For ZrHfO4 (Pc), we want the pressure that gives a lattice parameter b of 5.1933 Å within 0.0003 Å. Calculations with PBEsol in Quantum ESPRESSO settle this. The set of possible settings is limited to 0, 4, 8, 12 and 16 GPa.

Our first run is at 12 GPa. It yields 5.1866 Å.

Our value is too low. It is known that pressure usually shortens the lattice parameters. Following that, we try 4 GPa and obtain 5.1927 Å.

Still short of the target, so we move on to 0 GPa, which gives 5.1934 Å.

The run at 0 GPa gives 5.1934 Å, which meets the target of 5.1933 Å. This took three runs.

By interpolation, the setting for exactly 5.1933 Å is about 0.57 GPa.